Candidates from crystals of space group Pmn2_1 with a target bulk modulus

To find which of 11 crystals of space group Pmn2_1 reaches a bulk modulus of 119.39 GPa within 4.00 GPa, the bulk modulus is calculated for one candidate after another with PET-OMAD-S in UPET. The table lists the volume per atom of every candidate, taken from earlier calculations.

```
candidate	volume per atom (Å³)
SiGe7	22.3
GePb2C	24.1
InHO2	9.9
Ge3C	16.8
MgHg2S3	24.3
AlHO2	7.0
InPd2Ge	17.1
VSbTe4	26.9
GaHO2	7.9
ScVSi2	15.0
ZrPtGe2	17.3
```

For crystals of space group Pmn2_1, previous results link a larger volume per atom to a lower bulk modulus in most cases, which informs the next choice. The search starts with InHO2, which gives 129.82 GPa. The result exceeds the target. Next is a crystal with a larger volume per atom, ScVSi2 (15.0 Å³), which gives 134.38 GPa. ScVSi2 does not follow the rule of thumb: its result moved away from the target. Other factors besides volume per atom play a part. To bring the value down, InPd2Ge is taken next, with a larger volume per atom of 17.1 Å³. It gives 120.27 GPa. This is the crystal sought, and the search ends.